At which biaxial strain in the (0001) plane does the mean nearest-neighbour distance of SiC (P3m1) come to 1.833 Å, within 0.001 Å? This is answered with Tersoff in LAMMPS 22 Jul 2025. Runs are available only at -2.4, -1.2, 0, +1.2 and +2.4 %.

A first run is made at −1.2 %. The result is 1.838 Å.

So far the value is too high. It is known that stretching a crystal usually moves its atoms apart. The search therefore moves to −2.4 %, which gives 1.833 Å.

This meets the target of 1.833 Å within the tolerance. The search is complete.